### Search over strain along [001] under uniaxial stress for a set mean nearest-neighbour distance in Al2SbAs (P-4m2)

For Al2SbAs (P-4m2), the question is which strain along [001] under uniaxial stress gives a mean nearest-neighbour distance of 2.538 Å, to within 0.001 Å. It is answered with PBEsol calculations in VASP 6.6.1. The choice of setting is confined to -2.4, -1.2, 0, +1.2 and +2.4 %.

Starting at 0 % gives 2.534 Å. Current value: too low. As stretching a crystal usually moves its atoms apart, the search turns to +2.4 %, which returns 2.541 Å. By a linear estimate the target lies at about +1.4 %. The nearest setting is +1.2 %, and it returns 2.538 Å. The run at +1.2 % gives 2.538 Å, which meets the target of 2.538 Å.